**Target effective electron mass among crystals that contain gallium**

Here I try to find, out of 11 crystals that contain gallium, one whose effective electron mass is 0.09 mₑ within 0.02 mₑ. Each candidate is calculated separately with LDA in SIESTA. The band gap of each candidate is known from earlier calculations and is listed below.

| candidate | structure | band gap (eV) |
|---|---|---|
| AlGa2In2As5 | P1 | 0.42 |
| Ga4TeSe2S | R3m | 0.51 |
| AlGaInAs3 | P3m1 | 0.31 |
| AlGa3O6 | R3 | 3.46 |
| TiZnGaIr | F-43m | 0.35 |
| Al5GaN6 | P3m1 | 3.85 |
| Al3Ga2AsP4 | R3m | 1.27 |
| Al3Ga2InN6 | Cm | 2.34 |
| AlGaIn2P4 | R3m | 0.84 |
| AlGa5Sb4As2 | C222 | 0.30 |
| Ga2B2PN3 | Pmm2 | 1.04 |

Earlier results for crystals that contain gallium show that those with a larger band gap mostly have a larger effective electron mass. I used this to choose among the candidates.

Starting with AlGaInAs3, I obtain an effective electron mass of 0.03 mₑ.

Since the value is below the target, I choose Ga4TeSe2S, whose band gap is larger at 0.51 eV. Its result is 0.09 mₑ.

This is the crystal I was looking for.